The task is to find the share of Ge replaced by Sn at which the lattice parameter b of GeS (single layer) reaches 5.6957 Å, within 0.0100 Å. MACE-MPA-0 calculations in MACE 0.3.16 provide the answer. We can run calculations only at 0, 16.7, 66.7, 83.3 and 100 %.

A first calculation at 83.3 % returns 5.9102 Å. That lies above the target. One run cannot show which way to move, so the next run goes to 100 % and gives 5.9662 Å. The straight line through the two latest runs hits the target at about 19 %. We take 16.7 %, the nearest setting, and obtain 5.7436 Å. Progress is in the right direction but insufficient, so we push on to 0 %. This gives 5.7018 Å. The result lies within the tolerance, which ends the search after four runs.